**The lattice parameter a of InI (Cmcm) as a function of the pressure**

In this section I look for the pressure that brings the lattice parameter a of InI (Cmcm) to 4.599 Å, within 0.009 Å, with calculations done in Quantum ESPRESSO at the PBEsol level. Only the settings 0, 1, 2, 3 and 4 GPa were available for the runs.

The first run, at 0 GPa, gives 4.736 Å. It is known that pressure usually shortens the lattice parameters. As the current value was too high, this pointed towards 1 GPa, and that run returned 4.682 Å. According to a straight line through the last two points, the target lies at about 2.5 GPa. The nearest setting that can be used is 3 GPa, which gives 4.599 Å. Since this result lies within the tolerance, the search was complete after three runs.